# Biaxial strain in its plane required for a given ionisation energy of CdI2 (single layer)

Calculations with LDA in PySCF 2.15.1 determine which biaxial strain in its plane brings the ionisation energy of CdI2 (single layer) to 6.544 eV, within 0.009 eV. Before these calculations, all structures had been relaxed with PBEsol. The settings at which a run can be performed are -0.8, 0, +0.8 and +1.6 %, and no intermediate values are available.

The first run, at 0 %, gives 6.483 eV.

Below target. To find the direction, the next run is made at +0.8 %, which gives 6.543 eV.

This meets the target of 6.544 eV within the tolerance, and the search is complete after two runs.